Hg2SO4 (P2/c): biaxial strain in the (001) plane required for a target minimum direct gap

The biaxial strain in the (001) plane is sought at which Hg2SO4 (P2/c) has a minimum direct gap of 2.447 eV, within 0.010 eV, using calculations with rev-vdW-DF2 in VASP. No settings other than -1.2, 0, +1.2 and +2.4 % were accessible to the calculations.

The initial run at 0 % yields 2.545 eV. Since the value is too high and one run leaves the direction open, the next run is at -1.2 %, giving 2.629 eV. Drawn through the last two runs, a straight line meets the target at about +1.4 %. The next run is at +1.2 %, the nearest setting, and gives 2.447 eV. This is close enough to the target, and three runs suffice.

The table below summarizes every run, arranged in the sequence in which it was performed.

```
strain (%)  minimum direct gap (eV)
0                             2.545
-1.2                          2.629
1.2                           2.447
```